Search over share of Ta replaced by V for a given density of states near the Fermi level of TaC (rock salt)

For TaC (rock salt), we look for the share of Ta replaced by V at which the density of states near the Fermi level equals 0.46 states/eV per atom within a tolerance of 0.01 states/eV per atom. The answer is found by running PBE calculations in VASP at several settings. Calculations in this data set can be run only at 0, 33.3, 66.7 and 100 %, and no intermediate settings are available.

The initial run is made at 100 % and gives 0.57 states/eV per atom. The search began at one end of the settings, where the result turned out too high. Only one direction was left open after that, and the following run, at 66.7 %, gave 0.54 states/eV per atom. That step moved toward the target without reaching it. Going further in the same direction, the run at 33.3 % gives 0.46 states/eV per atom. This meets the target of 0.46 states/eV per atom within the tolerance, and the search stopped after three runs in total.